### Finding the strain along [100] under uniaxial stress that gives CrFeB8 (P2/m) a chosen volume per atom

Using MACE-MPA-0 in MACE 0.3.16, we look for the strain along [100] under uniaxial stress that brings the volume per atom of CrFeB8 (P2/m) to 7.158 Å³, within 0.010 Å³. Calculations are available at -3, -1.5, 0, +1.5 and +3 % and at no other settings.

At 0 %, the first run gives a value of 7.293 Å³. At this point the value is too high. It is known that stretching a crystal usually gives it more volume, so the search moves to -1.5 %. The result there is 7.228 Å³. The last two runs define a straight line, which crosses the target at about -3.1 %. At -3 %, the nearest available setting, the result is 7.164 Å³. This is within the tolerance, so the search ends after three runs.